**Search over share of Ta replaced by V for a set lattice parameter c of Ta2NbN3 (P-62m)**

The question is which share of Ta replaced by V brings the lattice parameter c of Ta2NbN3 (P-62m) to 5.5148 Å, within 0.0100 Å. Calculations with PBEsol in VASP 6.6.1 answer it. The set of possible settings is limited to 0, 25, 50, 75 and 100 %.

First setting: 75 %. Result: 5.6336 Å.
Too high. A probe at 100 % is needed to find the direction. It yields 5.5127 Å.
This meets the target of 5.5148 Å within the tolerance. The search stops after two runs.